We seek, among 13 crystals that contain nitrogen, a crystal whose volume per atom is 18.77 Å³, to within 0.20 Å³. Candidates are calculated one after another with PBE+D3(BJ) in Quantum ESPRESSO.

We know the mean atomic mass of all candidates beforehand. It is given in the table.

```
candidate	structure	mean atomic mass (u)
Ga2B4AsN5	P3m1	27.30
AlB3SbN3	P3m1	27.90
AlB3AsN3	P3m1	22.04
B4AsN3	P-6m2	20.02
AlBPN	R3m	20.69
Al2B4SbN5	P3m1	24.08
Al2B2AsN3	P3m1	24.07
HgH4C4N2Cl2	C2/m	27.04
Au4NF	P-43m	136.81
Al2GaB3P3N3	P-62m	24.25
AlGa3B4P4N4	P-6m2	28.71
InAlN2	Pmn2_1	42.45
Li2N3	C2/m	11.18
```

The choice is guided by a trend seen in earlier results for crystals that contain nitrogen. In these, the volume per atom is mostly larger where the mean atomic mass is higher.

We begin with Li2N3, which gives 8.77 Å³.

The next candidate, Au4NF, has a higher mean atomic mass of 136.81 u, since the last result was too low. It gives 18.74 Å³.

The result falls within the tolerance around the target. This crystal is therefore the one looked for, found after two runs.